**Search among silver-doped crystals for a target change in volume per atom**

Among 14 silver-doped crystals, one with a change in volume per atom of 0.48 % is sought. The tolerance is 0.09 %. Candidates are calculated one after another with PET-OMAD-S in UPET. The distance to the site's neighbours of each candidate is known from earlier calculations. The table lists these values.

| candidate | crystal structure | defect | mean distance to neighbours (Å) |
|---|---|---|---|
| Zr2Ir | I4/mcm | Ag-doped, cell of 24 atoms | 2.84 |
| Pt3Ru2 | R-3m | Ag-doped, cell of 35 atoms | 2.78 |
| LuInAu2 | Heusler | Ag-doped, cell of 32 atoms | 2.94 |
| LaRu2Si2 | I4/mmm | Ag-doped, cell of 25 atoms | 2.52 |
| CdZnS2 | P-4m2 | Ag-doped, cell of 32 atoms | 2.48 |
| SrHg | CsCl type | Ag-doped, cell of 32 atoms | 3.38 |
| ZnSnAs2 | I-42d | Ag-doped, cell of 32 atoms | 2.51 |
| HgCdTe2 | Cm | Ag-doped, cell of 36 atoms | 2.74 |
| LiBeCuIr | F-43m | Ag-doped, cell of 32 atoms | 2.44 |
| Nb3Pb | Pm-3n | Ag-doped, cell of 32 atoms | 2.91 |
| Li3Pb | Fm-3m | Ag-doped, cell of 32 atoms | 2.83 |
| Zn2TeSe | P3m1 | Ag-doped, cell of 36 atoms | 2.64 |
| LiBr | wurtzite | Ag-doped, cell of 36 atoms | 2.66 |
| LaCuO3 | R-3c | Ag-doped, cell of 40 atoms | 2.10 |

For silver-doped crystals, earlier results link distance to the site's neighbours and change in volume per atom. A higher value of one mostly comes with a lower value of the other. The choice of candidates follows this.

The first run is for Ag-doped Nb3Pb. It gives -0.84 %. Too low a value calls for a smaller distance to the site's neighbours. The next candidate is Ag-doped ZnSnAs2, at 2.51 Å. The result is 0.68 %. A straight line through the last two results puts the target at a distance to the site's neighbours of about 2.56 Å. Among the remaining candidates, Ag-doped LaRu2Si2 comes nearest, at 2.52 Å. It gives 0.48 %. The result matches the target of 0.48 % within the tolerance. The search ends with this crystal.